Using LAMMPS with Vashishta, we determine the biaxial strain in the (0001) plane at which the volume per atom of SiO2 (P3_221) comes to 12.67 Å³, allowing a tolerance of 0.01 Å³. Runs are limited to -0.5, 0, +0.5 and +1 %, and no intermediate settings are available.

A first calculation is made at 0 % and gives 12.58 Å³.

So far the value is too low. It is known that stretching a crystal usually gives it more volume. The search therefore moves to +0.5 %, which gives 12.67 Å³.

The result is within the tolerance of the target value, so no further runs are needed.